## Finding a target formation energy among crystals that contain magnesium

We search 10 crystals that contain magnesium for a formation energy of −1.9324 eV/atom, within 0.0600 eV/atom, calculating one candidate at a time with PBE in ABINIT.

The table lists the mean nearest-neighbour distance of every candidate, taken from earlier calculations.

```
candidate                  mean nearest-neighbour distance (Å)
Mg2AsF (R3m)                                            2.2632
MgVO3 (cubic perovskite)                                2.0281
MgTaO3 (cubic perovskite)                               2.1613
CaMgHN (I4_1md)                                         2.2204
MgZnO2 (R-3m)                                           2.1341
NaLiMg2V2O8 (Amm2)                                      1.8227
MgCd3S4 (Amm2)                                          2.5184
MgZnSi2O6 (R3)                                          1.8298
CaMgGe2O6 (R-3)                                         1.9508
Mg2TiSiO6 (R3)                                          1.8704
```

Among crystals that contain magnesium, a larger mean nearest-neighbour distance mostly goes with a higher formation energy, according to earlier results. This guides our next pick.

For Mg2AsF, our first candidate, the formation energy is −1.3405 eV/atom. We need a lower value, so we choose MgZnO2, with a smaller mean nearest-neighbour distance of 2.1341 Å. Its result is −1.9727 eV/atom. So this is the crystal we want. The search takes two runs in total.